Strain along [100] under uniaxial stress and the minimum direct gap of Mo4Se7S (Pm)

Target: a minimum direct gap of 1.09 eV for Mo4Se7S (Pm), within 0.01 eV. Variable: strain along [100] under uniaxial stress. Method: PBE+D3(BJ) in VASP. The set of possible settings is fixed. It consists of -2.4, -1.2, 0, +1.2 and +2.4 %.

The first run is at 0 %. It gives 1.05 eV. The result is below the target. To find the direction, a second run is made at -2.4 %. Result: 1.00 eV. A straight line through the last two runs reaches the target at about +1.9 %. The nearest available setting is +2.4 %. It gives 1.09 eV. This lies within the tolerance. The search ends.